**Screening crystals of three elements by effective electron mass**

Using LDA in CP2K, I calculated the effective electron mass for one candidate at a time, to find which of 11 crystals of three elements reaches 0.281 mₑ within 0.020 mₑ. From earlier calculations, the minimum direct gap of every candidate is already known. The values are as follows.

| candidate | structure | minimum direct gap (eV) |
|---|---|---|
| NaBiO3 | R3c | 0.577 |
| Cd5Se4S | R3m | 0.393 |
| V2ZnO6 | C2/m | 2.150 |
| BSbO4 | I-4 | 3.066 |
| YAl2N3 | Cmc2_1 | 2.320 |
| InBN2 | P3m1 | 0.928 |
| SnPbO3 | P4mm | 2.122 |
| Mo2SeS3 | P3m1 | 1.385 |
| Al2SbAs | P-4m2 | 0.808 |
| MgZnSe2 | P3m1 | 1.457 |
| AlGa5As6 | P31m | 0.595 |

In earlier results for crystals of three elements, the minimum direct gaps and effective electron masses mostly rise together, a larger minimum direct gap going with a larger effective electron mass. I used this when choosing among the candidates.

The first candidate was BSbO4, for which the effective electron mass came out as 0.574 mₑ.

To bring the value down, the next crystal needed a smaller minimum direct gap. I took YAl2N3, with 2.320 eV, and the result was 0.570 mₑ.

This value is too high. A smaller minimum direct gap was called for, so I chose SnPbO3, at 2.122 eV, which gave 0.276 mₑ.

This result, 0.276 mₑ for SnPbO3, is within the tolerance, so the search ended after three runs.